**ZrSnN2Cl2 (single layer): the biaxial strain in its plane needed for a target electron affinity**

The aim is the biaxial strain in its plane at which the electron affinity of ZrSnN2Cl2 (single layer) comes to 5.10 eV, within 0.01 eV. The runs use HSE06@PBE in GPAW. Before these calculations, all structures had been relaxed with PBEsol. No setting other than -2, -1, 0, +1 and +2 % can be run.

The search starts at 0 %, which gives 5.17 eV. The value lies above the target. With one point the direction is unknown, so a second run follows at -2 %, giving 5.02 eV. A straight line through the last two runs reaches the target at about -0.9 %. The nearest available setting, -1 %, gives 5.10 eV. This matches the target within the tolerance. The search ends here, after three runs.

The complete list of runs, in the sequence they were carried out, is given here.

| strain (%) | electron affinity (eV) |
|---|---|
| 0 | 5.17 |
| -2 | 5.02 |
| -1 | 5.10 |